For NbC (rock salt), the share of Nb replaced by V is sought at which the mean nearest-neighbour distance equals 2.251 Å within 0.009 Å. The search uses PBE as implemented in VASP 6.6.1. Calculations can be run only at the following settings: 0, 33.3, 66.7 and 100 %.

A first calculation at 100 % returns 2.080 Å. Next is 33.3 %, which gives 2.175 Å. It was chosen because the first run, at an extreme of the range, gave a value below the target, so only one side of the range was left to search.

The last step went the right way but not far enough, so the next run is at 0 %, further on. It gives 2.251 Å. The result is within tolerance, which concludes the search.